This search looked for a band gap of 0.640 eV, within 0.030 eV, among 12 crystals that contain indium. The band gap was computed candidate by candidate with LDA in SIESTA. For reference, the candidates' formation energies from earlier calculations were as follows.

```
candidate   structure  formation energy (eV/atom)
Ga3InSe3S        P3m1                       -0.57
Ga3InAsP3        P3m1                       -0.30
In5AsP4           R3m                       -0.20
AlInSbP          P3m1                       -0.20
Ga5InAs6         P3m1                       -0.30
AlIn3Se4           Cm                       -0.57
LiInSe2        Pna2_1                       -0.87
Y3InN4           Cmmm                       -1.78
In2CuAgPt4     P4/mmm                       -0.30
InBi           P4/nmm                       -0.01
In2IBr             Cm                       -0.88
InAgO2           R-3m                       -1.29
```

Earlier results for crystals that contain indium showed that those with a higher formation energy mostly had a smaller band gap. This trend guided the choice of candidates.

First, In2IBr was calculated. Its band gap came out as 0.741 eV.

Since the value exceeded the target, LiInSe2 was chosen for its higher formation energy of -0.87 eV/atom. Its result was 1.693 eV.

LiInSe2 did not follow the rule of thumb: its result moved away from the target. Factors besides the formation energy played a part, and further candidates were calculated. Since the value exceeded the target, InBi was chosen for its higher formation energy of -0.01 eV/atom. Its result was 0.000 eV.

The result lay below the target. The next candidate, Ga3InSe3S, had a lower formation energy (-0.57 eV/atom) and gave 0.628 eV.

This crystal met the target, so the search stopped here.